## Which of the crystals of space group F-43m that contain arsenic has the volume per atom I want?

Among 12 crystals of space group F-43m that contain arsenic, I looked for a volume per atom of 23.4 Å³ to within 0.5 Å³, calculating one candidate at a time with MACE-MPA-0 in MACE.

Here is the mean atomic mass of each candidate, known in advance:

| candidate | mean atomic mass (u) |
|---|---|
| BaCaYAsO6 | 44 |
| InAu4As | 163 |
| Ga2AsP | 61 |
| Al2SbAs | 63 |
| In2AsP | 84 |
| BaNaCeAsO6 | 47 |
| Al2AsP | 40 |
| GaBAs2 | 58 |
| BaCaLuAsO6 | 52 |
| KNaTaAsO6 | 41 |
| BaCaLaAsO6 | 49 |
| GaInAs2 | 84 |

Earlier results for crystals of space group F-43m that contain arsenic show that those with a higher mean atomic mass mostly have a larger volume per atom, and I used this to guide my choice.

The search opens with BaCaYAsO6, whose volume per atom turns out to be 13.6 Å³.

That is too low, so next comes a crystal with a higher mean atomic mass: GaInAs2, with 84 u. It gives 26.8 Å³.

The value is too high, so the next candidate has a lower mean atomic mass: Al2SbAs, at 63 u, giving 26.4 Å³.

Since the value is too high, I chose BaNaCeAsO6, with a mean atomic mass of 47 u, which is lower. The result is 13.9 Å³.

Drawing a straight line through the last two results, I expect the target near a mean atomic mass of 59 u. The closest candidate left is GaBAs2, at 58 u, which gives 18.8 Å³.

By a straight line through the last two points, the target should lie at a mean atomic mass near 68 u. I chose Ga2AsP (61 u) and got 22.2 Å³.

The window I ended up with runs from 61 u to 63 u. That is where the mean atomic mass of the crystal I wanted ought to fall, given the rule I followed and the numbers from six runs. But none of the candidates I had yet to try has a mean atomic mass inside it. The closest was Ga2AsP, at 22.2 Å³.